# Search among crystals that contain lutetium for a set shear modulus

Which of these 10 crystals that contain lutetium has a shear modulus of 37.56 GPa, within 2.00 GPa? We calculate the shear modulus one candidate at a time, using MACE-MPA-0 in MACE.

Mean nearest-neighbour distance for each candidate, known from earlier calculations:

```
candidate,structure,mean nearest-neighbour distance (Å)
CaLu2ZrCu4,R-3m,2.821
LaLuBiSb,R3m,3.145
LuYO3,R3c,2.201
Lu4NbAlO10,Cc,1.936
LuTaO4,Cmmm,2.026
LuNbO4,P2/c,1.983
LuIn2BiO6,P-3m1,2.175
LuYInNi2,Amm2,2.639
Lu2MgHfO6,R3,2.091
LuAlGa2O6,Cm,1.872
```

Earlier results on crystals that contain lutetium are used here. In that group, the shear modulus is mostly lower where the mean nearest-neighbour distance is larger. Run 1 is Lu4NbAlO10. The shear modulus comes out at 43.60 GPa. Above target. Next candidate: Lu2MgHfO6, whose mean nearest-neighbour distance is larger at 2.091 Å. Result: 74.12 GPa. The run on Lu2MgHfO6 did not follow the mean nearest-neighbour distance trend. The result moved away from the target. The search goes on. With the result above the target, I move to CaLu2ZrCu4, whose mean nearest-neighbour distance of 2.821 Å is larger. The calculation gives 33.71 GPa. A linear estimate puts the target at about 2.751 Å in mean nearest-neighbour distance. The nearest candidate left is LuYInNi2, with 2.639 Å. Result: 36.63 GPa. This crystal fits the target 37.56 GPa. The search ends here, after four runs.